## Identifying a crystal with a specified entropy at 298 K among crystals that contain arsenic

Among 12 crystals that contain arsenic, we searched for one with an entropy at 298 K of 33.16 J/(K·mol of atoms) to within 0.50 J/(K·mol of atoms). Each candidate was calculated in turn with PBEsol as implemented in VASP 6.6.1.

The following table reports, for each candidate, the volume per atom obtained in earlier calculations.

| candidate | structure | volume per atom (Å³) |
|---|---|---|
| In4SbAs2P | R3m | 29.1 |
| SrZnAsF | P4/nmm | 18.7 |
| BaFe2As2 | I4/mmm | 19.0 |
| In4As3P | P-43m | 27.5 |
| RuAs2 | Pnnm | 16.6 |
| Li4ZnCd3As4 | P-43m | 19.4 |
| PdAs2 | Pa-3 | 17.9 |
| In4As3N | P-43m | 24.5 |
| V3As | Pm-3n | 12.8 |
| CdSiAs2 | I-42d | 23.8 |
| CaCd2As2 | P-3m1 | 23.5 |
| AlIn3As4 | P-4m2 | 26.8 |

The search is guided by a trend seen in earlier results for crystals that contain arsenic. In these, a larger volume per atom is mostly accompanied by a higher entropy at 298 K. The first calculation, for In4As3N, gave 36.56 J/(K·mol of atoms). Since the value was above the target, we chose a crystal with a smaller volume per atom. The choice was Li4ZnCd3As4, at 19.4 Å³, which gave 33.36 J/(K·mol of atoms). It is therefore the crystal that was looked for. The search required two runs.